## Search over pressure for a wanted lattice parameter c of ScInN2 (P3m1)

Calculations with RPBE in ABINIT 10.8.3 determine the pressure that brings the lattice parameter c of ScInN2 (P3m1) to 5.5252 Å within 0.0100 Å. The available settings are limited to 0, 3, 6, 9 and 12 GPa.

At 0 GPa the value is 5.6175 Å. 3 GPa comes next, because the value is too high and pressure usually shortens the lattice parameters. It yields 5.5523 Å. Moving further the same way, to 6 GPa, gives 5.4868 Å. No setting meets the target of 5.5252 Å. The neighbouring settings 3 GPa and 6 GPa bracket it, but neither is within tolerance. Closest is 3 GPa with 5.5523 Å. A linear interpolation reaches the target at about 4.2 GPa.